The aim is to find the strain along [100] under uniaxial stress at which KInSeO (Pmm2) has a uniaxial stress of -2.077 GPa, to within 0.200 GPa. The runs use LDA in SIESTA 5.4.2. Only the settings -2.4, -1.2, +1.2 and +2.4 % are available, so the search is limited to these values.

The search opens with a run at +1.2 %, which gives 0.946 GPa. The current value is too high. From physics, more stretching needs more tensile stress. That points us to -1.2 %, and the run gives -0.975 GPa. Following a straight line through the two latest results, the target should lie near -2.6 %. The run at -2.4 %, the nearest setting, gives -2.003 GPa. This meets the target of -2.077 GPa within the tolerance. The search is complete.